The task is to find, among 9 elemental crystals, one with a longitudinal speed of sound of 6.52 km/s, within 0.20 km/s. Candidates are calculated one by one with PBEsol in the unnamed code. The table lists the volume per atom of each candidate from earlier calculations.

| candidate | structure | volume per atom (Å³) |
|---|---|---|
| Se | P3_121 | 24.1 |
| Pd | fcc | 14.5 |
| Zr | hcp | 22.5 |
| Si | Ia-3 | 18.0 |
| Gd | hcp | 31.3 |
| Os | hcp | 13.9 |
| C | diamond | 5.6 |
| Ge | Ia-3 | 20.9 |
| Zr | fcc | 22.2 |

For elemental crystals, volume per atom and longitudinal speed of sound mostly move in opposite directions in earlier results. A larger volume per atom thus points to a lower longitudinal speed of sound. This rule is limited to elemental crystals. The first candidate is Gd. Its longitudinal speed of sound comes out at 2.85 km/s. Below target. We move to a smaller volume per atom and calculate Se, at 24.1 Å³. This gives 3.15 km/s. Too low. Next comes Ge, whose volume per atom is smaller at 20.9 Å³. Its result is 4.56 km/s. A linear estimate from the last two results points to a volume per atom of about 16.5 Å³. The closest candidate left is Si, with 18.0 Å³. Its result is 8.13 km/s. The search ends without a match. The results so far and the search rule place the wanted volume per atom between 18.0 Å³ and 20.9 Å³. None of the untried candidates falls in that range. The closest result was 8.13 km/s, for Si.